The task is to find the pressure that gives NiSi2 (fluorite) a Fermi velocity of 6.41 ×10⁵ m/s, to within 0.02 ×10⁵ m/s. The Fermi velocity is calculated with PBEsol in Quantum ESPRESSO 7.5. The settings open to calculation are 0, 4, 8 and 12 GPa.

We begin at 0 GPa. The result is 6.58 ×10⁵ m/s. With the first run at the edge of the range and its value too high, one side of the range is closed. The next run is at 8 GPa. Its value is 6.27 ×10⁵ m/s. The last two runs define a straight line. It meets the target at roughly 4.4 GPa, so the next run is at 4 GPa. The value is 6.42 ×10⁵ m/s. The result falls within the tolerance around the target. The search is complete after three runs.